### The minimum direct gap of crystals that contain silicon: looking for a match

Which of 11 crystals that contain silicon has a minimum direct gap of 1.768 eV, within 0.200 eV? We calculate the minimum direct gap with AM05 in VASP, one candidate at a time. Before these calculations, all structures were relaxed with PBE. For every candidate, the mean atomic mass is known in advance and listed below.

```
candidate	mean atomic mass (u)
SiSn3O8 (Pmmm)	42.7
Si2SnO6 (C222)	30.1
Zr2HfSiO8 (Pmm2)	43.1
Si2GeN4 (R3m)	26.4
SiGeSnO6 (P2)	35.0
La2Si3N4O3 (P-42_1m)	38.8
ZrSiC2 (P3m1)	35.8
Lu2Si3N4O3 (P-42_1m)	44.9
HfSiTe4 (Cmc2_1)	119.5
ZrSiGeO6 (P2)	32.0
MgSiO3 (R-3)	20.1
```

When choosing among crystals that contain silicon, it helps that a higher mean atomic mass has mostly gone with a smaller minimum direct gap in earlier results for such crystals. We let this guide the search. Our first calculation is for ZrSiGeO6, with a result of 4.609 eV. The value lies above the target, so we turn to Zr2HfSiO8, whose mean atomic mass of 43.1 u is higher. It comes out at 1.650 eV. This is the crystal we were looking for.